### Adjusting the volume per atom of Cs2GeI3Cl3 (R3m) by strain along [0001] under uniaxial stress

The strain along [0001] under uniaxial stress is varied until the volume per atom of Cs2GeI3Cl3 (R3m) equals 36.56 Å³ to within 0.03 Å³. Each run is a calculation with PET-OMAD-S in UPET. Runs can be carried out at -0.75, 0, +0.75 and +1.5 % only.

An initial calculation at 0 % yields 36.39 Å³.

The present value is too low. As stretching a crystal usually gives it more volume, the appropriate next setting is +1.5 %. The calculation at this setting gives 36.76 Å³.

On a linear estimate from the last two runs, the target lies near +0.69 %. The closest setting available is +0.75 %, and the result there is 36.57 Å³.

This is sufficiently close to 36.56 Å³, and the search concludes at this point.

The following table records every run described above, in the order of execution.

```
strain (%)  volume per atom (Å³)
0                          36.39
1.5                        36.76
0.75                       36.57
```